### Crystals of the Cu3Au type: selection by Debye temperature

Which of 8 crystals of the Cu3Au type has a Debye temperature of 396.95 K, within 6.00 K? To answer this, the Debye temperature is calculated for one candidate at a time with optB88-vdW in SIESTA.

The mean atomic mass is already known for every candidate and is listed below.

| candidate | mean atomic mass (u) |
|---|---|
| TiPd3 | 91.8 |
| Al3Rh | 46.0 |
| TiZn3 | 61.0 |
| Al3Co | 35.0 |
| Pt3Sn | 176.0 |
| TiPt3 | 158.3 |
| CoPt3 | 161.0 |
| Pt3Pb | 198.1 |

Previous results show a trend within crystals of the Cu3Au type: a higher mean atomic mass mostly goes with a lower Debye temperature. The search uses this to choose.

Calculation begins with CoPt3, which gives 288.63 K.

A lower mean atomic mass is needed after this low result, and TiPd3, at 91.8 u, is calculated next, giving 394.20 K.

With this value inside the tolerance, the search is complete after two runs.